Which pressure gives Ni3PtSi2Ge2 (Pm) the wanted lattice parameter c

Using SevenNet 0.13.0 with SevenNet-l3i5, we vary the pressure for Ni3PtSi2Ge2 (Pm) until its lattice parameter c comes to 5.7817 Å, within 0.0050 Å. Calculations can be done at 0, 1.5, 3 and 6 GPa only, which sets the resolution of the answer.

We start at 0 GPa and obtain 5.8859 Å. Setting 3 GPa is tried next and gives 5.8330 Å. The choice follows from the last result being too high, since pressure usually shortens the lattice parameters. From the last two runs, a linear estimate gives 5.9 GPa. At 6 GPa, the closest available setting, the result is 5.7829 Å. The result is close enough to 5.7817 Å, and no further runs are needed.